Search of crystals that contain sulfur for a given minimum direct gap

Target: minimum direct gap of 0.32 eV, tolerance 0.08 eV, among 12 crystals that contain sulfur. Minimum direct gap is computed per candidate, using TPSS in VASP. Before this step, each structure was relaxed with PBE. Mean atomic mass, already available, per candidate:

```
candidate   structure  mean atomic mass (u)
SnS2            Fd-3m                 60.94
Mg3Zn5Se7S         Pm                 61.54
Zn4SeS3          P3m1                 54.58
SnPb2S3        P2_1/m                104.88
MgCdSeS          Pmm2                 61.94
MgZnSeS          Pmm2                 50.18
ZnS               R3m                 48.72
Pb2TeS         P4/mmm                143.51
Cd2SeS          P-4m2                 83.96
BaTiS3           Amm2                 56.28
HfS2O6           Pa-3                 37.62
ZrHf2TiS8        C222                 62.71
```

The choice follows a trend seen before in crystals that contain sulfur. A higher mean atomic mass there mostly means a smaller minimum direct gap. The first crystal calculated is SnS2, with a minimum direct gap of 1.41 eV. Result too high. Next candidate Cd2SeS, mean atomic mass 83.96 u, higher than before. Result 0.91 eV. Linear estimate: mean atomic mass near 111.12 u. SnPb2S3, at 104.88 u, is nearest among those left and gives 0.27 eV. Match found after three runs: this is the crystal that was sought.